### The share of Zr replaced by Hf required for a target lattice parameter b of Zr2SiC (Pmc2_1)

Which share of Zr replaced by Hf gives Zr2SiC (Pmc2_1) a lattice parameter b of 5.0160 Å, within 0.0030 Å? Runs with PBEsol in the unnamed code settle the question. Calculations are available only at the following settings: 0, 25, 50, 75 and 100 %.

At 75 %, the first run yields 4.9854 Å.

Since the value is too low and its trend unknown, a second run is made at 25 %. It yields 5.0150 Å. The target of 5.0160 Å is thus met within the tolerance, and the search stops here.